At which biaxial strain in the (001) plane does the mean nearest-neighbour distance of TiTaVSi6 (P2) come to 2.4881 Å, within 0.0030 Å? This question is addressed by PBEsol calculations performed with Quantum ESPRESSO 7.5. Runs are available exclusively at -3, -2, -1 and 0 %, and no intermediate settings were examined.

Starting at 0 %, we obtain 2.5104 Å. The result to date is too high. It is established that stretching a crystal usually moves its atoms apart, so the search continues with -1 %, for which a value of 2.4891 Å is obtained. The target is reproduced within the tolerance, and the search terminates at this point.